Here we ask which of 16 films that contain vanadium comes within 0.10 J/m² of a surface energy of 2.52 J/m². Calculations with PET-MAD-S 1.6 in UPET are run for one candidate after another.

Earlier calculations provide the mean nearest-neighbour distance of every candidate, as listed here.

| candidate | crystal structure | film | mean nearest-neighbour distance (Å) |
|---|---|---|---|
| BiVO4(001) | I4_1/a | 11.6 Å | 1.8175 |
| VC(001) | rock salt | 10.4 Å | 2.0093 |
| TiVSi4(110) | F222 | 4.1 Å | 2.4442 |
| VBe2(10-10) | P6_3/mmc | 7.5 Å | 2.2265 |
| VWMoSi6(100) | Fmm2 | 4.5 Å | 2.4902 |
| VWCN(11-20) | R3m | 7.6 Å | 1.9863 |
| ZrVSi(100) | P4/nmm | 5.5 Å | 2.5633 |
| LiVO2(11-20) | R-3m | 4.1 Å | 1.9164 |
| TiVCN(110) | P4/mmm | 10.4 Å | 2.0313 |
| VPt2(001) | Immm | 16.8 Å | 2.6796 |
| HfNb2VC4(11-20) | R3m | 4.7 Å | 2.1027 |
| TaVO5(100) | Pmn2_1 | 7.5 Å | 1.7466 |
| V2Ga5(100) | P4/mbm | 8.9 Å | 2.5538 |
| TaNbVWO8(100) | Imm2 | 10.0 Å | 1.9062 |
| VTlO3(010) | Pbcm | 21.9 Å | 1.8912 |
| VRuO4(010) | Cmmm | 10.0 Å | 1.8599 |

Among films that contain vanadium, a larger mean nearest-neighbour distance usually goes with a higher surface energy, according to earlier results. This helps us decide which candidate to try next.

The search opens with TaNbVWO8(100), whose calculated surface energy is 1.48 J/m². Too low. The next candidate should have a larger mean nearest-neighbour distance, so we pick VBe2(10-10), with 2.2265 Å, and get 2.98 J/m². Drawing a straight line through the last two results, we expect the target near a mean nearest-neighbour distance of 2.1283 Å. The closest remaining candidate is HfNb2VC4(11-20), at 2.1027 Å, which gives 3.65 J/m². With HfNb2VC4(11-20) we ended up further from the target, contrary to the rule of thumb. Clearly mean nearest-neighbour distance does not decide everything, and we continue. We are too high, which points to a crystal with a smaller mean nearest-neighbour distance. With 1.9164 Å, LiVO2(11-20) fits, and it gives 1.65 J/m². Joining the last two results with a straight line points to a mean nearest-neighbour distance of about 1.9974 Å. Among the remaining crystals, VWCN(11-20) is closest with 1.9863 Å. It yields 2.50 J/m². This crystal matches the target of 2.52 J/m², so the search ends after five runs.